# Identification of a crystal with a specified band gap among crystals that contain aluminium

Among 9 crystals that contain aluminium, a crystal with a band gap of 0.785 eV ± 0.100 eV is sought. Candidates are calculated one after another using PySCF at the PBE level. The geometries were taken from an earlier relaxation with r2SCAN.

Known values of the mean atomic mass for all candidates are given in the following table.

| candidate | structure | mean atomic mass (u) |
|---|---|---|
| AlGaPN | Pmm2 | 35 |
| AlGa2Sb3 | P3m1 | 89 |
| AlIn2SbAs2 | P3m1 | 88 |
| AlN | wurtzite | 20 |
| CaZrAl2O6 | R32 | 28 |
| AlGa2P3 | P3m1 | 43 |
| AlIn2SbP2 | P3m1 | 73 |
| AlP | wurtzite | 29 |
| AlIn2SbN2 | P3m1 | 68 |

Earlier results for crystals that contain aluminium show that those with a higher mean atomic mass mostly have a smaller band gap. This is used to guide the choice of candidates.

1. The search begins with AlP, giving 1.996 eV.
2. Since the value was above the target, AlGa2P3 was tried next, with a higher mean atomic mass of 43 u. The result was 1.533 eV.
3. Joining the last two results by a straight line, the target corresponds to a mean atomic mass of approximately 66 u. The calculation for AlIn2SbN2, the nearest remaining candidate at 68 u, gave 0.000 eV.

The range from 43 u to 68 u is indicated for the mean atomic mass of the wanted crystal by the results so far and by the rule used to guide the search. No untried candidate is found in that range, so the search is closed without a result. The closest value obtained was that of AlGa2P3, 1.533 eV.